Adjustment of strain along [0001] under uniaxial stress to set the mean nearest-neighbour distance of Mg2Zn2CdO5 (R3m)

The mean nearest-neighbour distance of Mg2Zn2CdO5 (R3m) was to be brought to 1.9852 Å, within 0.0010 Å, by choice of the strain along [0001] under uniaxial stress. The runs used PBEsol in SIESTA. The set of settings was fixed in advance at -3, -1.5, 0, +1.5 and +3 %, so runs could be made at these values only.

The search began at -3 %, which gave 1.9794 Å. The value so far was too low. Since stretching a crystal usually moves its atoms apart, the next run used 0 %, which gave 1.9925 Å.

From the last two runs, a linear estimate pointed to about -1.7 %. At -1.5 %, the nearest setting available, the result was 1.9853 Å. This was close enough to 1.9852 Å, and the search was closed after three runs.